We want to find the share of Mg replaced by Ba at which MgO (rock salt) has a Debye temperature of 310.3 K, to within 20.0 K. The calculations are done with LDA in Quantum ESPRESSO. The runs can only be carried out at the following settings: 0, 25, 75 and 100 %.

The starting point is 75 %, with a result of 356.9 K.
Too high. To learn the direction, we make a second run at 0 %, which yields 956.6 K.
That moved away from the target, so the next run is at 100 %, on the other side. Result: 310.4 K.
The result is within the tolerance, which completes the search. In total we made three runs.

All of the runs discussed so far are gathered below, in the order in which they were made.

\begin{tabular}{lr}
\hline
share replaced (\%) & elastic Debye temperature (K) \\
\hline
75 & 356.9 \\
0 & 956.6 \\
100 & 310.4 \\
\hline
\end{tabular}